## Adjusting pressure to reach a target lattice parameter a in KScRu2O6 (P4/mmm)

Calculations at the PBEsol level in VASP are used here to find at which pressure the lattice parameter a of KScRu2O6 (P4/mmm) equals 3.8625 Å, within 0.0040 Å. We can run the calculations at 0, 3, 6 and 12 GPa, and at no other settings.

The search begins at 0 GPa, which gives 3.9076 Å.
At present the value is too high. Physics tells us that pressure usually shortens the lattice parameters, so 6 GPa comes next. Its result is 3.8642 Å.
This lies within the tolerance, so the search ends here.